**The density of TaNbMo2P4 (Amm2) as a function of biaxial strain in the (001) plane**

Using PBE in GPAW, I searched for the biaxial strain in the (001) plane that brings the density of TaNbMo2P4 (Amm2) to 7.888 g/cm³, within 0.020 g/cm³. The settings are limited to -1.5, 0, +1.5 and +3 %, so any run has to use one of them.

The search began at 0 %, with a result of 8.021 g/cm³. At this point the result was too high. It is known that stretching a crystal usually lowers its density, and that told me which side to search on. The next setting was +3 %, with a result of 7.752 g/cm³. A linear estimate from the last two runs points to about +1.5 %. I used +1.5 %, the closest available setting, and it gave 7.886 g/cm³. Since this lies within the tolerance, no further runs were needed. The search took three runs in total.

The table below lists every run described above, in the order in which I made them.

```json
[
  {"strain (%)": 0, "density (g/cm³)": 8.021},
  {"strain (%)": 3, "density (g/cm³)": 7.752},
  {"strain (%)": 1.5, "density (g/cm³)": 7.886}
]
```